## Tuning the density of Ba3ZrTi2O9 (P4mm) by biaxial strain in the (001) plane

This entry seeks the biaxial strain in the (001) plane at which Ba3ZrTi2O9 (P4mm) has a density of 6.17 g/cm³. A deviation of 0.01 g/cm³ is accepted. The runs use PET-OMAD-S in UPET. Each run must use one of the settings 0, +0.75, +1.5 and +2.25 %.

A first calculation at +1.5 % yields 6.08 g/cm³. The value so far is too low. It is known that stretching a crystal usually lowers its density. The next setting is chosen on the side this points to. That setting is 0 %. It gives 6.18 g/cm³. The tolerance is met. The search is complete after two runs.